At which share of P replaced by N does the volume per atom of GaP (zinc blende) reach 11.279 Å³, within 0.400 Å³? Calculations with LDA in CP2K answer this. Runs are possible only at 0, 25, 50, 75 and 100 %.

Starting at 0 %, the result is 19.714 Å³. The first run used an end of the available range and gave a value above the target. Only settings on one side remain, so 50 % is run next. It gives 15.127 Å³.

The linear estimate from the last two runs is about 92 %. The next run uses the nearest available setting, 100 %, and gives 11.226 Å³. That is close enough to 11.279 Å³, and no further runs are made.